# Solution: the pressure needed for a given density of NiCu3 (Cmmm)

The task is to find the pressure at which NiCu3 (Cmmm) has a density of 9.462 g/cm³, to within 0.010 g/cm³. The density is calculated with r2SCAN in GPAW. Only the settings 0, 1.5, 3, 4.5 and 6 GPa are available for the runs, so the answer has to be one of these.

The search begins with a run at 0 GPa, which gives 9.174 g/cm³.

The value so far is too low. Since pressure raises the density, the next setting to try is 1.5 GPa, which gives 9.251 g/cm³.

A linear estimate based on the last two runs gives about 5.6 GPa. Running at the nearest setting, 6 GPa, yields 9.467 g/cm³.

The search is therefore complete after three runs, with the result within the tolerance.